Our aim was to find a candidate among 11 crystals of space group C2/c with a minimum direct gap within 0.2 eV of 1.3 eV. The calculations were done one crystal at a time in CP2K 2026.2 with PBEsol. For the crystal structures we relied on a previous relaxation done with r2SCAN.

Here is the mean atomic mass of each candidate, which is known before the search starts.

```
candidate,mean atomic mass (u)
CaZnSi2O6,25.8
MgSi2SnO6,29.5
CaMgSi2O6,21.7
YNbO4,41.0
SiGe2,57.8
AgSbS2,73.4
Cd2As3I,96.1
GaCuW2O8,52.4
SbO2,51.3
Al2SiO5,20.3
FeSbO2F2,41.3
```

For crystals of space group C2/c, a higher mean atomic mass usually goes along with a smaller minimum direct gap, based on earlier results. This helped us choose the next candidate. The first candidate is CaMgSi2O6, and its minimum direct gap comes out as 5.0 eV. Since this is too high, the next candidate should have a higher mean atomic mass. We chose AgSbS2 (73.4 u) and got 1.4 eV. This matches 1.3 eV within the tolerance, so the search is over.